This section determines, by LDA calculations in GPAW 26.7.0, the biaxial strain in its plane for which the electron affinity of SnSb2Te4 (single layer) is 4.03 eV, within 0.04 eV. Structural relaxation preceded these calculations and was performed with PBEsol. Results may be obtained at -1.5, 0, +1.5 and +3 %, but not at intermediate or other settings.

At 0 %, the first run yields 4.26 eV. This value is too high, and a single run does not show which way to go. A second run is therefore made at −1.5 %, giving 4.00 eV. This satisfies the tolerance. In total the search comprised two runs.